We have 10 crystals of three elements and want one with a Young's modulus of 103.9 GPa, allowing 5.0 GPa. Calculations with LDA in GPAW are made for one candidate at a time.

Earlier calculations have already provided the volume per atom for all candidates. They are collected in the following table.

```
candidate              volume per atom (Å³)
Al2InSb3 (P3m1)                       29.88
Cd2TeSe (P-4m2)                       29.69
YZnPb (half-Heusler)                  23.39
Mg4AuRh3 (Im-3m)                      14.68
Be2CuAs2 (P-3m1)                      13.74
V2CO (R-3m)                            8.76
Li6MgCl8 (Fm-3m)                      16.61
GaInP2 (P-4m2)                        22.24
HfAlAu (half-Heusler)                 19.61
AlGa3P4 (P-43m)                       20.08
```

Among crystals of three elements, a larger volume per atom has mostly gone together with a lower Young's modulus in earlier results, and this guides our choice.

1. The search opens with V2CO. Its Young's modulus is 355.1 GPa.
2. The value lies above the target. Moving to a larger volume per atom, we calculate Cd2TeSe, whose volume per atom is 29.69 Å³, and get 43.6 GPa.
3. The last two results, joined by a straight line, reach the target at a volume per atom of roughly 25.64 Å³. YZnPb, with 23.39 Å³, is the nearest candidate left, and its result is 53.1 GPa.
4. The result is below the target. We therefore try AlGa3P4, with a smaller volume per atom of 20.08 Å³, and obtain 129.8 GPa.
5. Joining the last two results by a straight line, we expect the target at a volume per atom near 21.20 Å³. The closest remaining candidate is GaInP2 (22.24 Å³), which gives 107.4 GPa.

This is the crystal we were looking for, and the search ends here after five runs.